The mean nearest-neighbour distance of GeSn3O8 (C2/m) should reach 1.9764 Å, within 0.0010 Å. The biaxial strain in the (010) plane needed for this is found by PBEsol calculations in VASP 6.6.1. Results can be obtained for 0, +1.5, +3 and +4.5 %, but not for intermediate or other settings.

We start at 0 % and obtain 1.9685 Å. The current value is too low, and stretching a crystal usually moves its atoms apart. The search therefore moves to +1.5 %, which yields 1.9771 Å. This is within tolerance of the target, 1.9764 Å, and the search ends after two runs.